Calculations with PET-MAD-S 1.6 in UPET, made one candidate at a time, are used to find which of 11 crystals that contain cadmium reaches a longitudinal speed of sound of 2.630 km/s, within 0.060 km/s. The volume per atom of every candidate is known from earlier calculations and is listed here.

<table>
<tr><th>candidate</th><th>structure</th><th>volume per atom (Å³)</th></tr>
<tr><td>Ba4CdSnAs4</td><td>Cm</td><td>33.402</td></tr>
<tr><td>MgCdSe2</td><td>P-6m2</td><td>26.140</td></tr>
<tr><td>Cs2Cd2Br3Cl3</td><td>R-3m</td><td>31.405</td></tr>
<tr><td>CdMoSiO6</td><td>P312</td><td>11.172</td></tr>
<tr><td>ZrCdAu6Se6</td><td>R3</td><td>25.370</td></tr>
<tr><td>Cd4TeSe3</td><td>P-43m</td><td>30.416</td></tr>
<tr><td>CdCu2SnSe2S2</td><td>C2</td><td>22.837</td></tr>
<tr><td>Cd4TeSeS2</td><td>P3m1</td><td>28.454</td></tr>
<tr><td>CdPbAsP</td><td>P-4</td><td>28.381</td></tr>
<tr><td>Cs2CdPbF6</td><td>R-3m</td><td>20.010</td></tr>
<tr><td>CdHg3Te4</td><td>P-43m</td><td>35.468</td></tr>
</table>

For crystals that contain cadmium, past results indicate that the volume per atom and the longitudinal speed of sound tend to move in opposite directions. A larger volume per atom therefore points to a lower longitudinal speed of sound, which informs the next choice.

For CdCu2SnSe2S2, the first crystal calculated, the longitudinal speed of sound is 4.140 km/s. That is too high, so the next candidate should have a larger volume per atom: Ba4CdSnAs4, with 33.402 Å³. It gives 3.312 km/s. Too high, so we turn to a larger volume per atom, choosing CdHg3Te4 (35.468 Å³), which gives 2.613 km/s. That settles it: this is the crystal that meets the target of 2.630 km/s.